Adjusting pressure to reach a target density in WMoO6 (P2_1/m)

At which pressure does WMoO6 (P2_1/m) have a density of 5.72 g/cm³, to within 0.02 g/cm³? Calculations with PBE in VASP 6.6.1 are used to answer this. For now, the runs are limited to the settings 0, 4, 8 and 12 GPa.

A first run at 12 GPa comes out at 5.83 g/cm³. The value so far is too high. Because pressure raises the density, the next run uses 8 GPa, which gives 5.71 g/cm³. That is close enough to 5.72 g/cm³, and the search stops after two runs.